A crystal with a mean nearest-neighbour distance of 2.4510 Å, within 0.0200 Å, was sought among 11 crystals of 5 elements. The mean nearest-neighbour distance was calculated for one candidate after another with PET-OMat-S in UPET. The candidates are listed below together with their mean atomic mass, known from before.

| candidate | mean atomic mass (u) |
|---|---|
| Li5MoAsPN (Pmmm) | 27.8 |
| Rb3Ag2AuC6N6 (P-1) | 45.8 |
| AlGaIn2AsP3 (Pmm2) | 61.8 |
| Ti2TaNbAl4Ru8 (I4/mmm) | 80.4 |
| CuAgHgSiTe4 (I-4) | 113.8 |
| GaAuHg2Se3S (Cm) | 117.1 |
| Ga2Au4Sn4BiSb (P-42m) | 144.4 |
| BaSrVSbO6 (F-43m) | 49.4 |
| Cu2AuAsSe2S2 (Cmm2) | 77.6 |
| Al2In2SbAs2P (Pmm2) | 73.3 |
| Al2GaInSeS5 (Pm) | 47.8 |

Among crystals of 5 elements, earlier results indicate that the mean nearest-neighbour distance is mostly larger where the mean atomic mass is higher. This served as a guide in the search.

The first candidate taken was Rb3Ag2AuC6N6, and its mean nearest-neighbour distance came out as 1.6271 Å. Too low a result was obtained, and the next candidate, Ga2Au4Sn4BiSb, was picked for its higher mean atomic mass of 144.4 u. Its result is 2.8640 Å. From a straight line through the last two results, a mean atomic mass of about 111.5 u would be needed. CuAgHgSiTe4, with 113.8 u, is the closest of those left and gave 2.6469 Å. The last two results, joined by a straight line, reach the target at a mean atomic mass of about 86.2 u. The candidate nearest to this, Ti2TaNbAl4Ru8 (80.4 u), gave 2.6526 Å. The rule of thumb did not hold for Ti2TaNbAl4Ru8: its result lies further from the target. So more than the mean atomic mass counts, and further candidates were calculated. To bring the result down, AlGaIn2AsP3 was taken next, as its mean atomic mass of 61.8 u is lower. It gave 2.4587 Å. The tolerance is met, so this is the crystal that was being looked for.